**Search for a target electron affinity among single layers that contain bromine**

Using PBE in ABINIT, I went through 8 single layers that contain bromine one at a time to find one with an electron affinity of 4.128 eV, allowing 0.080 eV. The structures were not relaxed in these runs, as that had already been done with PBEsol.

I started from the band gap values that earlier calculations had produced for the candidates:

| candidate | band gap (eV) |
|---|---|
| AuBr | 0.3 |
| CuBr | 1.6 |
| ZnSnBr6 | 2.1 |
| BiSbBr6 | 2.6 |
| ZnSnI4Br2 | 1.2 |
| AgBr | 1.8 |
| CoBr2 | 0.3 |
| LiBr | 5.4 |

In earlier results for single layers that contain bromine, the electron affinity was mostly smaller when the band gap was larger, which I used to pick the next candidate.

1. The search began with LiBr, for which I got 1.894 eV.
2. Since the value was too low, I went for BiSbBr6, with a smaller band gap of 2.6 eV. It came out at 4.112 eV.

That matched the target of 4.128 eV within the tolerance, which made this crystal the answer.